**Which biaxial strain in the (11-20) plane gives Li2GeTeO6 (R3) the wanted volume per atom**

Target: a volume per atom of 9.64 Å³ for Li2GeTeO6 (R3), within 0.01 Å³. The biaxial strain in the (11-20) plane is varied. Runs use PET-OMat-S in UPET. Runs are available only at -1.5, -1, -0.5 and 0 %.

Run 1 at −1.5 % gives 9.57 Å³. Current value: too low. It is known that stretching a crystal usually gives it more volume. That points to −1 %, which gives 9.64 Å³. That is close enough to 9.64 Å³. Search done after two runs.